This search looks for the biaxial strain in the (0001) plane that brings the density of ZnCd5O6 (P-3m1) to 7.813 g/cm³. A deviation of up to 0.020 g/cm³ is accepted. All runs use PBEsol in VASP. Runs were possible only at the settings 0, +1.5, +3 and +4.5 %.

At 0 %, the calculation yields 8.031 g/cm³. The result so far is too high. It is known that stretching a crystal usually lowers its density. The next run therefore uses +1.5 %. It gives 7.921 g/cm³. A straight line through the last two runs reaches the target at about +3.0 %. The nearest available setting is +3 %. It gives 7.819 g/cm³. The result falls within the tolerance. In total, the search took three runs.